## Screening crystals that contain titanium for a target density

The candidates are 10 crystals that contain titanium. The goal is a density of 10.4 g/cm³, within 0.2 g/cm³. Each candidate is calculated separately with PBEsol in VASP 6.6.1. The table below gives the known mean atomic mass of each candidate.

| candidate | structure | mean atomic mass (u) |
|---|---|---|
| TiSb2 | I4/mcm | 97 |
| MgTiO3 | C2/m | 24 |
| HfTiAg3 | P4mm | 110 |
| Ti3NbN4 | Cmmm | 37 |
| Ti2CrN3 | P-3m1 | 32 |
| Hf3Ti2O10 | I4/mmm | 53 |
| Ti2NbVO8 | Cm | 31 |
| TiMoSi3Ge | C2 | 50 |
| Sr2TiSnO6 | Fm-3m | 44 |
| Zr2TiNbSi8 | Amm2 | 46 |

Among crystals that contain titanium, a higher mean atomic mass mostly goes with a higher density. The search uses this to choose the next candidate.

The search starts with Ti3NbN4. The result is 6.3 g/cm³. The target is higher than this result. The next choice is TiSb2, whose mean atomic mass is higher, at 97 u. It gives 7.7 g/cm³. The result lies below the target. The search moves to a higher mean atomic mass. The next candidate is HfTiAg3, with 110 u. It yields 10.5 g/cm³. The target of 10.4 g/cm³ is met by this crystal. The search stops after three runs.